Among 11 crystals of space group R3, one with an effective hole mass of 2.204 mₑ, within 0.080 mₑ, was sought. Candidates were calculated one after another with PBEsol in GPAW. Structure relaxation had been done earlier with PBE.

The table below records the band gap of each candidate, taken from earlier calculations.

<table>
<tr><th>candidate</th><th>band gap (eV)</th></tr>
<tr><td>Mg2TiSiO6</td><td>3.38</td></tr>
<tr><td>ScBBi2O6</td><td>2.86</td></tr>
<tr><td>InB2P3</td><td>0.42</td></tr>
<tr><td>AlGa2As3</td><td>0.48</td></tr>
<tr><td>NaLiNbVS6</td><td>0.67</td></tr>
<tr><td>ScAl2BiO6</td><td>2.90</td></tr>
<tr><td>TaNbAg2O6</td><td>1.93</td></tr>
<tr><td>LuGa3O6</td><td>2.49</td></tr>
<tr><td>GaIn2BiSe6</td><td>0.65</td></tr>
<tr><td>MgCdGe2O6</td><td>2.13</td></tr>
<tr><td>MgZnSiGeO6</td><td>3.29</td></tr>
</table>

Earlier data on crystals of space group R3 linked a larger band gap with a larger effective hole mass in most cases. This relation, limited to crystals of space group R3, directed the search.

First, LuGa3O6 was calculated. Its effective hole mass came out as 2.447 mₑ.

Since the value exceeded the target, MgCdGe2O6 was chosen for its smaller band gap of 2.13 eV. Its result was 2.317 mₑ.

A straight line through the two latest results set the target near a band gap of 1.82 eV, so TaNbAg2O6, at 1.93 eV, was calculated next. It gave 1.780 mₑ.

Across three runs, the closest result was 2.317 mₑ, obtained for MgCdGe2O6. The search rule and these results indicated that the wanted crystal should have a band gap between 1.93 eV and 2.13 eV. None of the untried candidates fell between these values, so the search ended without a match.